Which of 10 crystals that contain cadmium has a bulk modulus of 42.1 GPa, within 4.0 GPa? The bulk modulus is calculated with SevenNet-0+D3(BJ) in SevenNet 0.13.0, one candidate at a time. Each candidate's formation energy, taken from earlier calculations, is listed below.

```json
[
  {"candidate": "Mn2Cd2Te3Se (Cm)", "formation energy (eV/atom)": -0.27},
  {"candidate": "MgZnCd2O4 (P3m1)", "formation energy (eV/atom)": -1.53},
  {"candidate": "MgZnCd2Se4 (P3m1)", "formation energy (eV/atom)": -0.75},
  {"candidate": "CsCdCO3F (P-6m2)", "formation energy (eV/atom)": -1.75},
  {"candidate": "Cd4SiSnO8 (F-43m)", "formation energy (eV/atom)": -1.55},
  {"candidate": "MgZnCd2S4 (P3m1)", "formation energy (eV/atom)": -0.91},
  {"candidate": "Mg3Zn4CdO8 (Pm)", "formation energy (eV/atom)": -1.89},
  {"candidate": "Mg4ZnCdO6 (P-3m1)", "formation energy (eV/atom)": -2.31},
  {"candidate": "In2Cd3GeO8 (Cm)", "formation energy (eV/atom)": -1.41},
  {"candidate": "ZnCdHgTe3 (P3m1)", "formation energy (eV/atom)": -0.28}
]
```

Guide: for crystals that contain cadmium, earlier results show a lower bulk modulus mostly where the formation energy is higher.

Start with CsCdCO3F: 57.8 GPa.

To come down, the search turns to a higher formation energy: Cd4SiSnO8 (formation energy -1.55 eV/atom) yields 136.1 GPa.

Cd4SiSnO8 contradicts the rule of thumb, moving away from the target. The formation energy is not all that counts, and the search goes on. To come down, the search turns to a higher formation energy: Mn2Cd2Te3Se (formation energy -0.27 eV/atom) yields 44.6 GPa.

So this crystal is the one sought.